To find the share of Cl replaced by I that gives CsPbBrCl2 (P4/mmm) a mean nearest-neighbour distance of 3.2637 Å (within 0.0100 Å), we ran a series of PBE+D3 calculations in CP2K. Keep in mind that the calculations are available at 0, 25, 50, 75 and 100 % and at no other settings.

A first calculation at 100 % returns 3.3316 Å.
Starting from an extreme setting, the first result was too high. Settings on that side are exhausted by definition, so we move inward to 50 %. The result there is 3.2026 Å.
From a linear estimate through the last two points, the target should be reached at roughly 74 %. Running at the nearest setting, 75 %, gives 3.2569 Å.
This is acceptably close to the target of 3.2637 Å, so the search is complete.